Which of 11 films that contain selenium has a work function of 5.242 eV, within 0.050 eV? The work function is calculated with LDA in Quantum ESPRESSO, one candidate at a time. For each candidate, the mean nearest-neighbour distance was obtained in earlier calculations. The values are collected here.

```
candidate,crystal structure,film,mean nearest-neighbour distance (Å)
V5Se2O8(100),–,"11 Å, Se at the surface",1.900
LaSe(110),rock salt,12.7 Å,2.940
PdSe2(001),Pa-3,6.1 Å,2.452
Pb5SeS4(100),I4/mmm,6.3 Å,2.769
AgSe(010),C2/c,8.2 Å,2.598
Ti3Se2O4(001),–,"9 Å, Se at the surface",1.950
Pb2SeS(010),C2/m,10.5 Å,2.844
Pb2TeSe(11-20),R-3m,6.6 Å,2.985
Sc2SeS2(100),I-4m2,11.3 Å,2.430
Mn3SeS2(010),Immm,4.9 Å,2.381
SnPb4Se5(100),I4/mmm,6.4 Å,2.827
```

The choice is guided by earlier results for films that contain selenium, where a smaller work function is mostly found together with a larger mean nearest-neighbour distance.

First, Pb2TeSe(11-20) is calculated, giving 4.671 eV. Since the result is too low, we pick a crystal with a smaller mean nearest-neighbour distance, namely Pb5SeS4(100) (2.769 Å), and get 4.571 eV. Contrary to the rule of thumb, the result for Pb5SeS4(100) lies further from the target, which shows that mean nearest-neighbour distance is not all that matters. We carry on. Since the result is too low, we pick a crystal with a smaller mean nearest-neighbour distance, namely PdSe2(001) (2.452 Å), and get 5.219 eV. This crystal matches the target of 5.242 eV within the tolerance, so it is the one we were looking for.